# Target mean nearest-neighbour distance of VSe2 (single layer): determination of the required biaxial strain in its plane

At which biaxial strain in its plane does the mean nearest-neighbour distance of VSe2 (single layer) come to 2.468 Å, within 0.001 Å? This is answered by PBEsol calculations carried out in GPAW. Runs are restricted to 0, +0.5, +1 and +1.5 %, and no other settings can be used.

The calculation at 0 % yields 2.462 Å.

It is known that stretching a crystal usually moves its atoms apart. With the current value too low, +1 % was therefore chosen next, and 2.469 Å was obtained.

This result lies within the tolerance of the target value, so no further runs were made.

From interpolation between the runs, about +0.857 % would give exactly 2.468 Å.